### Finding the thickness of a film with (111) faces that gives Ni (fcc) a chosen mean nearest-neighbour distance

We want to know at which thickness of a film with (111) faces the mean nearest-neighbour distance of Ni (fcc) reaches 2.4350 Å, within 0.0010 Å. We answer this with PBEsol calculations in GPAW. Runs are available at 4, 6, 8 and 10 Å and at no other settings.

The search opens with a run at 8 Å, which gives 2.4309 Å.

This is too low. With a single run we cannot tell which direction to move, so a second run is made at 4 Å. It gives 2.4094 Å.

Since the last step took us away from the target, the next setting is 10 Å, on the other side. It gives 2.4349 Å.

With this result inside the tolerance, we stop after three runs.